My target is an elastic constant C12 of 97 GPa for GaInN2 (P3m1), with a tolerance of 2 GPa. I vary the biaxial strain in the (0001) plane and calculate each setting with PBEsol in Quantum ESPRESSO. For this question I am limited to the settings -1.2, 0, +1.2 and +2.4 %, and I cannot place runs between them.

At 0 % I get 108 GPa. This is too high. One run does not tell me which direction to go, so I made a second run at −1.2 %, which gives 120 GPa. From a straight line through the two most recent points, the target should be near +1.1 %. Running at +1.2 %, the closest available setting, gives 96 GPa. Since this is within the tolerance, no further runs were needed.